### Screening crystals of three elements for a target band gap

The task is to identify, among 11 crystals of three elements, a crystal whose band gap equals 3.0 eV within 0.2 eV. Calculations are performed with r2SCAN in the unnamed plane-wave code for one candidate at a time.

The starting point is the mean nearest-neighbour distance of the candidates, taken from earlier calculations and given in the following table.

| candidate | mean nearest-neighbour distance (Å) |
|---|---|
| Ge3SnS8 (C2) | 2.239 |
| MoSiC2 (Ima2) | 1.920 |
| MgMnF6 (Fm-3m) | 1.822 |
| Sc2GaN3 (C2/c) | 2.175 |
| ZrCrN2 (P4/mmm) | 2.208 |
| Ta6AlNi (Pm-3) | 2.617 |
| FeCu3S4 (P-43m) | 2.246 |
| SrZrO3 (P6_3/mmc) | 2.181 |
| MgWO4 (I4_1/amd) | 1.819 |
| Al2GaP3 (Imm2) | 2.368 |
| La2CuPd (P4/mmm) | 3.164 |

Among crystals of three elements, a larger mean nearest-neighbour distance has in earlier results mostly gone together with a smaller band gap. The search uses this to decide which candidate to try.

As the first candidate we take La2CuPd. Its band gap comes out at 0.0 eV. Because the last result is too low, we move to Ta6AlNi, whose mean nearest-neighbour distance of 2.617 Å is smaller. The calculation yields 0.0 eV. To raise the value toward the target, a crystal with a smaller mean nearest-neighbour distance is chosen next: MoSiC2, at 1.920 Å, which gives 0.0 eV. Since the result lies below the target, we turn to a crystal with a smaller mean nearest-neighbour distance, namely MgWO4 at 1.819 Å. It gives 5.0 eV. By a straight line through the last two results, the target lies near a mean nearest-neighbour distance of 1.859 Å. MgMnF6 comes closest among the rest (1.822 Å) and gives 3.0 eV. The crystal therefore matches the target within the tolerance and is the one the search was looking for.